# Finding among crystals of space group P4/mmm a crystal with a target effective electron mass

Out of 9 crystals of space group P4/mmm, the aim was to find one with an effective electron mass of 0.61 mₑ, allowing 0.02 mₑ. Candidates were calculated one after another with LDA in VASP. The calculations started from structures that had been relaxed with PBE. Each candidate's band gap had been calculated earlier. The values were as follows.

```
candidate,band gap (eV)
Sr3HfTi2O9,1.626
Sr3Ti2SnO9,1.706
Ca2TiPbO6,0.449
K2SrSnCl6,1.583
Sr3Ti2PbO9,0.847
SrSn2PbO6,0.951
SrCaSn2O6,1.123
Sr2TaInO6,0.716
BaSrHf2O6,3.442
```

The choice was guided by earlier results for crystals of space group P4/mmm: among them, a larger band gap mostly came with a larger effective electron mass.

The search started with SrSn2PbO6. Its effective electron mass was 0.21 mₑ. Since the value was below the target, the search moved to a larger band gap with Sr3Ti2SnO9, at 1.706 eV, which gave 0.61 mₑ. With the value inside the tolerance around the target of 0.61 mₑ, this crystal was the answer, found after two runs.